### ZrS2 (single layer): choosing the biaxial strain in its plane to obtain a given mean nearest-neighbour distance

The question is at which biaxial strain in its plane the mean nearest-neighbour distance of ZrS2 (single layer) reaches 2.5941 Å, to within 0.0010 Å. Calculations with MACE 0.3.16 at the MACE-MPA-0 level are used to answer it. Calculations are, however, available only at -1, 0, +1 and +2 %, so the answer must be drawn from these settings alone.

We begin at 0 %, which gives 2.5777 Å. It is known that stretching a crystal usually moves its atoms apart. As the result obtained so far is too low, the search moves accordingly to +1 %, where the value is 2.5859 Å.

A linear estimate from the last two points places the target near +2.0 %, so the next run is at +2 %, the closest setting available. It gives 2.5944 Å. As this is within the tolerance of the target, the search is complete, having required three runs in all.